The biaxial strain in the (0001) plane is sought at which NaRhO2 (R-3m) has a static permittivity of 10.68, within 0.07, using calculations with PBEsol in VASP. Runs could be performed at -3, -1.5, 0, +1.5 and +3 % and at no other settings.

The initial run at 0 % yields 10.25.

Since the value is too low and one run leaves the direction open, the next run is at +1.5 %, giving 10.64. This is close enough to the target, and two runs suffice.